# Tuning the minimum optical phonon frequency of BaAlGe (P-6m2) by biaxial strain in the (0001) plane

This search looks for the biaxial strain in the (0001) plane that gives BaAlGe (P-6m2) a minimum optical phonon frequency of 47.01 cm⁻¹, within 0.60 cm⁻¹. All runs use PET-OMAD-S in UPET 0.3.1. The choice is limited to 0, +0.75, +1.5 and +2.25 %. Runs at other settings are not possible.

The first run is at 0 %. It gives 40.17 cm⁻¹. Run one was at an extreme setting. The value was below the target. Only one direction is left to search. +0.75 % was tried next. Result: 42.32 cm⁻¹. By a straight line through the last two results, the target lies near +2.39 %. +2.25 % is the closest setting available. It yields 48.28 cm⁻¹. Since the target is between the values at +0.75 % and +2.25 %, the run goes to +1.5 %. It gives 45.31 cm⁻¹. No setting reaches the target of 47.01 cm⁻¹. The neighbouring settings +1.5 % and +2.25 % give results on either side of it. Neither result is within the tolerance. The closer one is +2.25 %, with 48.28 cm⁻¹. A straight line between the two results reaches the target at about +1.93 %.